# A target electronic permittivity among crystals that contain bromine

This search looks through 8 crystals that contain bromine for an electronic permittivity of 2.705, within 0.090. I ran r2SCAN+D3(BJ)-ATM calculations in the unnamed plane-wave code for one candidate after another.

The table below gives the band gap of each candidate, taken from earlier calculations.

```
candidate         band gap (eV)
LaBr2Cl (Pm)               3.74
C5Br4 (P2_1/c)             2.09
NaBr (rock salt)           5.06
Cs2SeBr6 (Fm-3m)           2.04
Au2BrCl (I4_1md)           2.06
KBrO3 (R3m)                4.12
Au2IBr (I4_1md)            2.18
K2BrClO6 (R3m)             4.78
```

To choose among the candidates, I rely on earlier results for crystals that contain bromine, which show that those with a larger band gap mostly have a lower electronic permittivity.

Starting candidate: Au2BrCl, result 5.072. Since the value exceeds the target, I took NaBr, whose band gap is larger at 5.06 eV. The result was 2.749. This is the crystal the search was meant to find, and no further candidates need checking.